The pressure at which Cu (fcc) reaches a set volume per atom

The volume per atom of Cu (fcc) depends on the pressure. The aim is a value of 10.62 Å³, within 0.06 Å³. The runs use PBEsol in the unnamed code. Calculations are available only at -2, -1, 0, 0.9, 2.1, 4.5, 9, 15, 22.5 and 30 GPa.

The search starts at 0 GPa. The result is 11.32 Å³. A result that is too high calls for a change of setting. The change is chosen because pressure lowers the volume per atom. 15 GPa is taken next. It yields 10.51 Å³. The target lies between the results at 0 GPa and 15 GPa. The next run is at 4.5 GPa, between the two. It gives 11.03 Å³. The runs at 4.5 GPa and 15 GPa lie on either side of the target. A run at 9 GPa follows. Its result is 10.79 Å³. No setting meets the tolerance. The target of 10.62 Å³ falls between the results for 9 GPa and 15 GPa. These two settings are neighbours. 15 GPa comes closest, at 10.51 Å³. Linear interpolation puts the target at about 12.64 GPa.